We search 12 crystals of space group R-3m for a Young's modulus of 240 GPa. The tolerance is 10 GPa. Candidates are calculated one after the other with PBE in the unnamed plane-wave code.

Earlier calculations give the mean nearest-neighbour distance of each candidate:

| candidate | mean nearest-neighbour distance (Å) |
|---|---|
| TlBiTe2 | 3.25 |
| Li2Mn3CdO8 | 1.92 |
| KLuS2 | 2.84 |
| Sc2CN | 2.28 |
| Sc3InN4 | 2.27 |
| Al4Ni3Ag | 2.59 |
| La4Zr3HfO14 | 2.18 |
| SiC | 1.76 |
| Sc4AlN5 | 2.21 |
| LiAlO2 | 1.98 |
| In4AuPt | 2.81 |
| GeSnN2 | 2.32 |

This trend holds for crystals of space group R-3m in earlier results: a larger mean nearest-neighbour distance mostly means a lower Young's modulus. It guides the next choice.

1. We start with GeSnN2. It gives 175 GPa.
2. Below the target, the search moves to a smaller mean nearest-neighbour distance and takes LiAlO2 (1.98 Å). This gives 241 GPa.

This is the crystal sought. In total, two runs were made.